Searching crystals that contain gallium for a given transverse speed of sound

Which of 8 crystals that contain gallium has a transverse speed of sound of 1.82 km/s, within 0.07 km/s? We calculate the transverse speed of sound with SevenNet-l3i5 in SevenNet, one candidate at a time.

We know the mean atomic mass of all candidates in advance, as the table below shows.

\begin{tabular}{lrr}
\hline
candidate & structure & mean atomic mass (u) \\
\hline
HfGa2Cu2SnO8 & Imm2 & 49.4 \\
Ga2In3Sb3As2 & Cm & 99.9 \\
Li4Al3GaO8 & P1 & 19.2 \\
ScAlGaInO6 & Cm & 35.2 \\
YGaIn2N4 & I-4 & 55.5 \\
Ga3WMo2O12 & C2/m & 43.2 \\
GaP & zinc blende & 50.3 \\
GaInSb2 & C222 & 107.0 \\
\hline
\end{tabular}

The choice of the next candidate follows a trend seen in earlier results for crystals that contain gallium: a higher mean atomic mass mostly comes with a lower transverse speed of sound. The first candidate is YGaIn2N4, and its transverse speed of sound comes out as 2.72 km/s. This result is too high, so we turn to a crystal with a higher mean atomic mass: Ga2In3Sb3As2, whose mean atomic mass is 99.9 u. It gives 1.80 km/s. The crystal therefore satisfies the condition, and the search stops here.